The aim was to find, among 13 crystals that contain lanthanum, one whose volume per atom is 27.819 Å³ to within 0.700 Å³. I used PBE in the unnamed plane-wave code and calculated one candidate at a time.

The known mean atomic mass of the candidates is as follows.

\begin{tabular}{lr}
\hline
candidate & mean atomic mass (u) \\
\hline
La2ScFeO6 (P-6m2) & 47 \\
LaCuMo2O6 (P4/mmm) & 49 \\
LaGaIn2O6 (R3) & 53 \\
LaNi2SnPb (I4mm) & 116 \\
CaLaSn (P6\_3/mmc) & 99 \\
La2MgIn9 (P-3m1) & 111 \\
LaInAs (I4\_1md) & 110 \\
LaAl3Cu (I4mm) & 57 \\
La2MgZn (P4/mmm) & 92 \\
NaLaZr2O6 (Cm) & 44 \\
LaRu3Si2 (P6/mmm) & 83 \\
NaLaZrTiO6 (P2/m) & 40 \\
La2YTi3O9 (P4/mmm) & 44 \\
\hline
\end{tabular}

I relied on a trend seen in earlier results for crystals that contain lanthanum: where the mean atomic mass is higher, the volume per atom is mostly larger as well.

I started with NaLaZrTiO6, which gives 12.864 Å³.

That is too low, so I turned next to a crystal with a higher mean atomic mass: LaInAs, whose mean atomic mass is 110 u. It gives 28.248 Å³.

So this is the crystal that the search was meant to find, reached after two runs.